My aim is a crystal among 16 crystals of space group I4/mmm that contain palladium with an elastic constant C13 of 132 GPa, give or take 3 GPa. I run PET-OMat-S calculations in UPET for one candidate after another.

I start from earlier calculations, which give the formation energy for every candidate:

```
candidate   formation energy (eV/atom)
MnFe3Pd4                       -0.0745
NiPd2Si6                       -0.2477
Ni2Pd                           0.0260
Fe2Pd3                         -0.0305
AlCuPd2                        -0.6364
Fe4Pd                           0.0189
LuPd2                          -0.8407
Ag5Pd3                         -0.0669
Li2PdH4                        -0.3389
ScPd7As2                       -0.5860
Co4Pd                           0.0443
Hf2Pd                          -0.5260
Au5Pd3                         -0.1014
ZrPd7As2                       -0.5502
Fe2CoPd                         0.0313
Pd3Ru2Si10                     -0.2576
```

For crystals of space group I4/mmm that contain palladium, the elastic constant C13 is mostly higher where the formation energy is higher, according to earlier results. This guided my choice.

I started with Fe2Pd3. Its elastic constant C13 comes out as 145 GPa. Since the result is too high, I moved to MnFe3Pd4, whose formation energy is lower at -0.0745 eV/atom. The result is 132 GPa. I therefore ended the search here, since this is the crystal I set out to find.